We look for the biaxial strain in the (001) plane at which the band gap of MgO (rock salt) reaches 6.95 eV within 0.02 eV, and answer this with G0W0@PBE calculations in VASP. A relaxation with PBE provides the crystal structures used here. The available settings are -1.6, -0.8, 0, +0.8 and +1.6 %, and no others.

A first calculation at 0 % gives 6.85 eV.

The result falls short of the target, but one run alone does not indicate the direction. A second run at +1.6 % gives 6.56 eV.

A straight line through the last two runs reaches the target at about -0.55 %. The nearest available setting is -0.8 %, and it gives 6.94 eV.

With this value inside the tolerance, no further run is needed.